**How to pick, from crystals that contain indium, a crystal with a chosen minimum direct gap**

The task is to pick, from 13 crystals that contain indium, the one whose minimum direct gap is 2.29 eV within 0.07 eV. We work through the candidates one by one, using r2SCAN+rVV10 in VASP. Before these calculations, the crystal structures had been relaxed with a different method, PBE. Here is the mean atomic mass of each candidate, known before the search begins.

| candidate | mean atomic mass (u) |
|---|---|
| Ga2InN3 (Cm) | 49 |
| AlInS3 (P6_3/mmc) | 48 |
| Y2Sc2InN5 (I4/mmm) | 45 |
| InAlN2 (Pna2_1) | 42 |
| NaMn2InSe4 (I-42m) | 70 |
| Mg2InTlH6 (P4/mmm) | 37 |
| Al3InP4 (Amm2) | 40 |
| Mg2VInO6 (Cc) | 31 |
| GaIn3P4 (P-43m) | 67 |
| InSbTeS2 (Imm2) | 86 |
| In2O3 (P6/mmm) | 56 |
| ScInO3 (P6_3/mmc) | 42 |
| In5AsP4 (I-4) | 77 |

Among crystals that contain indium, earlier results show that the minimum direct gap is mostly smaller when the mean atomic mass is higher. This guides our choice of candidate.

To begin, we take GaIn3P4, which gives 1.03 eV. We are below the target, so we go to Al3InP4, whose mean atomic mass of 40 u is lower. This gives 1.78 eV. The result is below the target. Following the rule of thumb, we move to a lower mean atomic mass and choose Mg2VInO6 (31 u), which gives 2.42 eV. If the mean atomic mass and the result were linked by a straight line, the target would sit at about 33 u. We choose Mg2InTlH6, whose mean atomic mass of 37 u is closest, and get 2.25 eV. The search ends with Mg2InTlH6, at 2.25 eV. That meets the target, and it needed four runs.